## Search over biaxial strain in the (0001) plane for a target density in TiSe2 (CdI2 type)

We search for the biaxial strain in the (0001) plane at which the density of TiSe2 (CdI2 type) reaches 5.38 g/cm³ within 0.01 g/cm³, using r2SCAN+D3(BJ) calculations in VASP. The available settings are limited to -2, -1, 0, +1 and +2 %.

The first run, at 0 %, gives 5.23 g/cm³. The current value is too low. Since stretching a crystal usually lowers its density, the next run uses -1 % and gives 5.31 g/cm³.

A straight line through the last two runs reaches the target at about -1.9 %. The nearest available setting is -2 %, which gives 5.38 g/cm³. The search therefore ends after three runs, since the result falls within the tolerance.

We summarize all of these runs in the table below, listed in the order in which they ran.

```
strain (%)  density (g/cm³)
0                      5.23
-1                     5.31
-2                     5.38
```